### Finding the biaxial strain in the (0001) plane that gives SiO2 (P3_221) a chosen minimum optical phonon frequency

The question is which biaxial strain in the (0001) plane brings the minimum optical phonon frequency of SiO2 (P3_221) to 129 cm⁻¹, within 1 cm⁻¹. Calculations with PBE in VASP answer it. Runs are possible only at -3, -2, -1 and 0 %.

First setting: 0 %. Result: 112 cm⁻¹. The first setting lay at the edge of the range. The resulting value was too low. The search could only continue in one direction. It continued with −1 %. The value there is 116 cm⁻¹. The value improved but still misses the target. The search moves on to −2 % and gets 125 cm⁻¹. Right direction, too small a step. The next setting is −3 %. It yields 129 cm⁻¹. The result lies within the tolerance. No further runs are needed.

For reference, each run from the steps above is listed here in sequence.

| strain (%) | min. optical phonon at Γ (cm⁻¹) |
|---|---|
| 0 | 112 |
| −1 | 116 |
| −2 | 125 |
| −3 | 129 |